**Screening crystals that contain oxygen for a target shear modulus**

This section reports on a search among 10 crystals that contain oxygen for one with a shear modulus of 98.1 GPa, with a tolerance of 4.0 GPa. Each candidate is calculated in turn with rigid-ion Morse in LAMMPS. For each candidate, the volume per atom has been determined in earlier calculations. These values are as follows.

| candidate | structure | volume per atom (Å³) |
|---|---|---|
| SrMgTi2O6 | Fm-3m | 11.6 |
| GeO2 | Pbcn | 9.3 |
| MgNiO2 | P-3m1 | 9.4 |
| Zr4GeO10 | R-3m | 10.6 |
| Zn5CoO6 | Cm | 11.7 |
| Sc2O3 | R-3 | 12.4 |
| MgZnGeO4 | Cm | 12.0 |
| Mg2Zn3O5 | Cm | 11.8 |
| MgCo3O4 | P4/mmm | 9.5 |
| MgZnAl4O8 | Cm | 9.6 |

Earlier results for crystals that contain oxygen show that those with a larger volume per atom mostly have a lower shear modulus, and this guides the choice of candidates.

The search started from GeO2, for which the calculated shear modulus is 139.8 GPa. Because the result is too high, a candidate with a larger volume per atom followed, namely Zr4GeO10 with 10.6 Å³. The calculated value is 137.0 GPa. The last result is too high, so a crystal with a larger volume per atom was taken next: Zn5CoO6, with a volume per atom of 11.7 Å³. It gave 38.0 GPa. The last result is too low, so a crystal with a smaller volume per atom was taken next: SrMgTi2O6, with a volume per atom of 11.6 Å³. It gave 99.8 GPa. The result matches the target of 98.1 GPa, so this is the crystal that was looked for.